This entry records a search over strain along [001] under uniaxial stress for GaInSbN (Pmc2_1). The target is a uniaxial stress of 1.42 GPa, within 0.30 GPa, and each run is an r2SCAN calculation in VASP 6.6.1. The available runs cover -2, -1, +1 and +2 % and nothing in between.

My first calculation is at -1 %. It gives -1.28 GPa. At this point the value was too low, and it is known that more stretching needs more tensile stress. Following that, I tried +1 %, which gave 1.28 GPa. This result meets the target within the tolerance, and two runs were enough.